**The share of O replaced by N that gives YNbO4 (C2/c) a chosen maximum gap near the Fermi level**

At which share of O replaced by N does the maximum gap near the Fermi level of YNbO4 (C2/c) come to 3.05 eV, within 0.20 eV? Calculations with PBEsol in the unnamed code answer this. Only the settings 0, 3.12, 6.25 and 12.5 % are available for this search.

The initial setting is 12.5 %, and the result is 2.35 eV.

The first result, from a setting at the end of the range, lies below the target. The remaining settings all lie on one side, and the search picks 6.25 % from them. This run returns 2.56 eV.

The direction is right, the step too small. The next run, at 0 %, gives 3.57 eV.

A linear estimate from the last two runs puts the target near 3.2 %. The run at 3.12 %, the closest setting available, gives 2.59 eV.

The search ends without a match. The results for 0 % and 3.12 %, two adjacent settings, enclose 3.05 eV but both miss the tolerance. Of the two, 3.12 % comes closest with 2.59 eV. Interpolating linearly between them gives an estimate of about 1.7 %.